**Picking one of the crystals that contain oxygen by its density**

Using SevenNet-l3i5 in SevenNet 0.13.0, I went through 15 crystals that contain oxygen one at a time to find one with a density of 3.116 g/cm³, allowing 0.200 g/cm³.

The table below gives the known mean atomic mass of each candidate.

| candidate | structure | mean atomic mass (u) |
|---|---|---|
| LaTiSO2 | P4/mmm | 50 |
| HfSnPb2O6 | I4mm | 81 |
| Sr2CrO4 | I4/mmm | 42 |
| Mg4ZnO5 | I4/mmm | 24 |
| SiO2 | P6_3/mmc | 20 |
| Zr7N4O8 | P-1 | 43 |
| TiSnO3 | cubic perovskite | 43 |
| CaGaO | P4/nmm | 42 |
| Zr2Hf2TiO10 | R-3m | 50 |
| Ba2AlSbO6 | P4/mmm | 52 |
| HfSi2SnO8 | P-1 | 40 |
| TaNbO5 | Cm | 51 |
| HfTiO4 | P321 | 48 |
| TaInO4 | Cmc2_1 | 60 |
| Ca2Mg2OF6 | Pmmn | 24 |

I relied on a trend seen in earlier results for crystals that contain oxygen: a higher mean atomic mass mostly came with a higher density.

My first pick was TaInO4, with a result of 7.248 g/cm³. That was too high, so I took a crystal with a lower mean atomic mass next: Ca2Mg2OF6, with a mean atomic mass of 24 u. It gave 3.025 g/cm³. With this crystal inside the tolerance, the search was complete after two runs.